I wanted to find out which of 10 sheets that contain tellurium had a minimum direct gap of 0.477 eV, within 0.050 eV. The candidates were calculated one at a time with LDA in the unnamed plane-wave code.

The following table gives the mean nearest-neighbour distance of the candidates, which had been calculated earlier.

```
candidate           form  mean nearest-neighbour distance (Å)
BiTeCl      single layer                               2.7315
WTe2        single layer                               2.6950
GaTeCl      single layer                               2.3150
Sc3BiTe5Se  single layer                               2.7787
As2Te3          3 layers                               2.7180
Bi2Te2Se        2 layers                               3.0208
P2Te2Se     single layer                               2.6695
Y2Te2Se     single layer                               2.9258
Sb4Te4SeS       2 layers                               2.8134
AsTeCl      single layer                               2.3743
```

The choice was guided by earlier results for sheets that contain tellurium, in which a larger mean nearest-neighbour distance was mostly found together with a smaller minimum direct gap.

I started with P2Te2Se, which gave 0.649 eV. Since the result was above the target, I moved to a larger mean nearest-neighbour distance and took As2Te3 (2.7180 Å). This gave 0.528 eV. A straight line through the last two results put the target at a mean nearest-neighbour distance of about 2.7384 Å. Of the remaining candidates, BiTeCl came closest, with 2.7315 Å, and it gave 1.634 eV. The result for BiTeCl moved away from the target, against the rule of thumb, which showed that the mean nearest-neighbour distance was not all that mattered. The search continued. Because the result was too high, the search turned to a larger mean nearest-neighbour distance. Bi2Te2Se, with a mean nearest-neighbour distance of 3.0208 Å, gave 0.502 eV. Since this was close enough to 0.477 eV, this crystal was the one looked for and the search ended after four runs.